Reaching a target volume per atom for SrTiO3 (cubic perovskite) by adjusting the isotropic strain

In this example we search for a value of the isotropic strain. At that value, the volume per atom of SrTiO3 (cubic perovskite) should be 11.26 Å³, give or take 0.05 Å³. We use LDA in the unnamed code for every run. Keep in mind that only a few settings are available. They are -3, -2.4, -1.8, -1.2, -0.6 and 0 %.

We begin at 0 %. The first run gives 11.45 Å³. The current value is too high. Here the physics helps, since a stretched lattice has more volume per atom. The next setting is therefore −1.2 %. It gives 11.04 Å³. Let us use a straight line through the last two results. It suggests about −0.56 %. The closest setting we can run is −0.6 %. The result there is 11.25 Å³. We have hit the target within the tolerance. The search is over.